For Al3Ga5Se6S2 (P3m1), which biaxial strain in the (0001) plane gives a mean nearest-neighbour distance of 2.4554 Å, within 0.0010 Å? Each run is a PBE+D3(BJ) calculation in GPAW. Runs can be made only at -1, 0, +1 and +2 %. Settings in between cannot be run.

At 0 %, the first run gives 2.4372 Å. Because stretching a crystal usually moves its atoms apart and the current value is too low, the next setting to try is +1 %. This yields 2.4459 Å. A straight line through the last two runs reaches the target at about +2.1 %. The nearest available setting is +2 %. It gives 2.4550 Å. The result is close enough to the target 2.4554 Å. No further run is needed.

Below is every run from the text above, in the order of calculation.

```json
[
  {"strain (%)": 0, "mean nearest-neighbour distance (Å)": 2.4372},
  {"strain (%)": 1, "mean nearest-neighbour distance (Å)": 2.4459},
  {"strain (%)": 2, "mean nearest-neighbour distance (Å)": 2.4550}
]
```